**Locating the strain along [100] under uniaxial stress at which WMoO6 (P4mm) reaches the wanted volume per atom**

At which strain along [100] under uniaxial stress does the volume per atom of WMoO6 (P4mm) come to 13.97 Å³, within 0.01 Å³? We answer this with PBEsol runs in GPAW. We can run the calculations only at -1.5, 0, +1.5 and +3 %.

The run at +3 % gives 14.02 Å³. We know that stretching a crystal usually gives it more volume. With the value too high, the next setting is 0 %, and it returns 13.91 Å³. A straight line through the last two runs reaches the target at about +1.6 %. The nearest available setting is +1.5 %, and it gives 13.97 Å³. The result falls within the tolerance, and the search ends.